### Finding the strain along [001] under uniaxial stress that gives Ta3Nb5N8 (Imm2) the wanted transverse strain

We looked for the strain along [001] under uniaxial stress at which the transverse strain of Ta3Nb5N8 (Imm2) comes to 0.566 %, give or take 0.060 %. All runs were done with PBE in VASP. Keep in mind that results exist only at -2.4, -1.2, +1.2 and +2.4 %.

Starting at +1.2 %, we get -0.288 %.

The value so far is too low. Since a crystal that is stretched in one direction usually shrinks across it, the next setting to try is -2.4 %, which gives 0.598 %. That result is within the tolerance, which ends the search.